### Finding the pressure that gives LaH2 (fluorite) a chosen Fermi velocity

At which pressure does the Fermi velocity of LaH2 (fluorite) reach 5.301 ×10⁵ m/s, within 0.020 ×10⁵ m/s? This section answers the question with PBEsol calculations in the unnamed code. The set of allowed settings is limited to 0, 2.5, 5 and 10 GPa.

As a starting point, we take 0 GPa. The result is 5.061 ×10⁵ m/s. The first run was made at an extreme setting, and the result was below the target. This leaves settings on one side only. We therefore try 5 GPa next and obtain 5.301 ×10⁵ m/s. Since this is close enough to 5.301 ×10⁵ m/s, the search is complete.